### Pressure required for a target density of states near the Fermi level in CaRh2 (cubic Laves)

This section determines the pressure for which CaRh2 (cubic Laves) has a density of states near the Fermi level of 1.037 states/eV per atom, with a tolerance of 0.004 states/eV per atom. The calculations were done with VASP at the PBE level. Calculations are available only at the following settings: 0, 2.5, 5, 7.5 and 10 GPa.

At 0 GPa, the calculated value is 1.094 states/eV per atom. Starting from an end setting gave a result that is too high. The search therefore proceeds in the one direction left open, to 5 GPa, where the result is 1.049 states/eV per atom. The linear estimate is 6.3 GPa. The next run is therefore at 7.5 GPa, and it gives 1.030 states/eV per atom. Settings 5 GPa and 7.5 GPa are adjacent among those available, and the target of 1.037 states/eV per atom lies between their results. Neither result is within the tolerance. The closest is that of 7.5 GPa, at 1.030 states/eV per atom. Linear interpolation between the two results reaches 1.037 states/eV per atom at about 6.6 GPa.